Calculations with PBE, run in VASP, are used here to find which of 14 crystals that contain barium has a shear modulus of 28.8 GPa, within a tolerance of 3.0 GPa, testing one candidate at a time. For each of the candidates, the formation energy is known from previous calculations:

\begin{tabular}{lrr}
\hline
candidate & structure & formation energy (eV/atom) \\
\hline
BaHfAl2O6 & P4/mmm & -2.8592 \\
BaCd3Te4 & Pm-3m & -0.4842 \\
BaLiBi & P-62m & -0.8006 \\
Ba2S3 & I4\_1md & -1.6203 \\
Ba6BiSbN2 & P-6m2 & -0.8000 \\
Ba3CaCl8 & Pm-3m & -2.5400 \\
Ba2TiSnO6 & Amm2 & -2.6371 \\
BaGaAgF6 & P312 & -2.6897 \\
Ba2Sn3PbO9 & P4/mmm & -1.9147 \\
Ba2HfO4 & I4/mmm & -3.1483 \\
CsBaI3 & cubic perovskite & -1.7669 \\
BaCa2PbO & P4/mmm & -1.3997 \\
BaCaTi4Pb2O12 & Amm2 & -2.7395 \\
Ba2Li2AsP & Pmm2 & -0.9186 \\
\hline
\end{tabular}

The choice of candidates is guided by what earlier results show for crystals that contain barium: a higher formation energy usually comes with a lower shear modulus. First in line is BaLiBi, with a result of 15.6 GPa. The result is below the target. Turning to a crystal with a lower formation energy, we pick Ba2Li2AsP (−0.9186 eV/atom) and get 23.6 GPa. To bring the value up toward the target, we take BaCa2PbO, with a lower formation energy of −1.3997 eV/atom. Its result is 29.6 GPa. With this, the target of 28.8 GPa is met within the tolerance, and the search among the crystals is over.